# Which of the crystals of two elements has the wanted effective hole mass

From 14 crystals of two elements, find one with an effective hole mass of 0.7 mₑ, to within 0.1 mₑ. Candidates are calculated singly with PBE+D4 in CP2K. For each candidate, earlier calculations provide the minimum direct gap:

<table>
<tr><th>candidate</th><th>minimum direct gap (eV)</th></tr>
<tr><td>Li2O (antifluorite)</td><td>5.4</td></tr>
<tr><td>CdSe (wurtzite)</td><td>0.6</td></tr>
<tr><td>RbH (rock salt)</td><td>2.9</td></tr>
<tr><td>InP (wurtzite)</td><td>0.6</td></tr>
<tr><td>CdSe (zinc blende)</td><td>0.6</td></tr>
<tr><td>SiO2 (rutile)</td><td>5.1</td></tr>
<tr><td>NaBr (rock salt)</td><td>4.1</td></tr>
<tr><td>CdS (wurtzite)</td><td>1.2</td></tr>
<tr><td>Li2Te (antifluorite)</td><td>3.3</td></tr>
<tr><td>CdS (zinc blende)</td><td>1.1</td></tr>
<tr><td>BP (zinc blende)</td><td>3.5</td></tr>
<tr><td>GaP (R-3m)</td><td>1.2</td></tr>
<tr><td>Al2Se3 (R3)</td><td>1.2</td></tr>
<tr><td>CdTe (wurtzite)</td><td>0.7</td></tr>
</table>

Among crystals of two elements, a larger minimum direct gap has mostly gone with a larger effective hole mass in earlier results, so the search uses this as a guide.

For BP, the first candidate, the calculation gives 0.3 mₑ.

Since the value is too low, the search moves to a larger minimum direct gap. The choice is Li2O (5.4 eV), which gives 1.4 mₑ.

From the last two results, a linear estimate points to a minimum direct gap of about 4.2 eV. Of the remaining crystals, NaBr, at 4.1 eV, is nearest. It gives 1.0 mₑ.

Based on the results so far and the search rule, the minimum direct gap of the wanted crystal should lie between 3.5 eV and 4.1 eV. None of the untried candidates has a value there, so the search stops without a result. The closest value, 1.0 mₑ, belongs to NaBr.